### Screening crystals that contain platinum by maximum zone-centre phonon frequency without LO shift

Search over 11 crystals that contain platinum for a maximum zone-centre phonon frequency without LO shift of 176.93 cm⁻¹, within 6.00 cm⁻¹. One MACE-MPA-0 calculation per candidate, run in MACE 0.3.16. The table lists the mean nearest-neighbour distance of each candidate, taken from earlier calculations.

| candidate | structure | mean nearest-neighbour distance (Å) |
|---|---|---|
| Ni6PdPtSi8 | Pm | 2.3106 |
| PdPtS2 | P-3m1 | 2.5330 |
| Ni3PtGe4 | P2_1/m | 2.3988 |
| Al4Pt | I4/m | 2.7142 |
| Co3NiPtRu5 | P4mm | 2.5822 |
| CoNi2Pt | P4mm | 2.5229 |
| ZnAlPt6 | P4/mmm | 2.7620 |
| Ni8Pd3Pt | C2/m | 2.5722 |
| Ni4Pt3SiGe3 | P3m1 | 2.4420 |
| Co2Ni2PdPt3 | P4mm | 2.6405 |
| MnAgPtPb | F-43m | 2.8892 |

For crystals that contain platinum, earlier results link mean nearest-neighbour distance and maximum zone-centre phonon frequency without LO shift: where the mean nearest-neighbour distance is larger, the maximum zone-centre phonon frequency without LO shift is mostly lower. This sets the order of the search.

1. The first candidate is Ni8Pd3Pt. Its maximum zone-centre phonon frequency without LO shift comes out as 251.42 cm⁻¹.
2. Too high. ZnAlPt6, whose mean nearest-neighbour distance is 2.7620 Å, is larger in mean nearest-neighbour distance and gives 195.60 cm⁻¹.
3. From the last two results on a straight line, the target lies at about 2.8255 Å in mean nearest-neighbour distance. The run on MnAgPtPb (2.8892 Å) gives 131.15 cm⁻¹.

Outcome of the search: no match. By the guiding rule and the data, the wanted mean nearest-neighbour distance lies between 2.7620 Å and 2.8892 Å, and no untried candidate has a value between these two. Runs made: three runs. Closest value: 195.60 cm⁻¹, for ZnAlPt6.